Which of the crystals that contain silicon reaches the wanted minimum direct gap

This section follows a search through 14 crystals that contain silicon for a minimum direct gap of 4.9 eV, with a tolerance of 0.2 eV, where each candidate was calculated in turn with r2SCAN in the unnamed code. The geometries were taken from an earlier relaxation with PBEsol.

Known values of the mean atomic mass for all candidates are collected in the following table.

```json
[
  {"candidate": "MgSiN2", "structure": "R-3m", "mean atomic mass (u)": 20},
  {"candidate": "ZrSiGe2O8", "structure": "Cmm2", "mean atomic mass (u)": 33},
  {"candidate": "SiC", "structure": "P3m1", "mean atomic mass (u)": 20},
  {"candidate": "HfSiO4", "structure": "C2/m", "mean atomic mass (u)": 45},
  {"candidate": "Hf4SiGeSn2O16", "structure": "P-4m2", "mean atomic mass (u)": 55},
  {"candidate": "TiSi2O6", "structure": "C222", "mean atomic mass (u)": 22},
  {"candidate": "ZrSiC2", "structure": "P6_3mc", "mean atomic mass (u)": 36},
  {"candidate": "SiSn3O8", "structure": "C2", "mean atomic mass (u)": 43},
  {"candidate": "SiGe3O8", "structure": "C2", "mean atomic mass (u)": 31},
  {"candidate": "TiCd2SiO6", "structure": "Fm-3m", "mean atomic mass (u)": 40},
  {"candidate": "SiGe3", "structure": "C2/m", "mean atomic mass (u)": 61},
  {"candidate": "SnSiO4", "structure": "C2/m", "mean atomic mass (u)": 35},
  {"candidate": "Si3Sn2", "structure": "Cm", "mean atomic mass (u)": 64},
  {"candidate": "Si3CO8", "structure": "R3m", "mean atomic mass (u)": 19}
]
```

For crystals that contain silicon, previous results indicate that the minimum direct gap is mostly smaller when the mean atomic mass is higher, and the search made use of this.

For Si3Sn2, the first candidate, the calculated minimum direct gap is 0.5 eV.

Since the result lies below the target, the next candidate has a lower mean atomic mass. It is SiGe3O8, at 31 u, and it gives 4.5 eV.

To raise the value, the search moves to a lower mean atomic mass and takes TiSi2O6 (22 u), which gives 4.8 eV.

This is the crystal the search was looking for, so no further candidates were examined.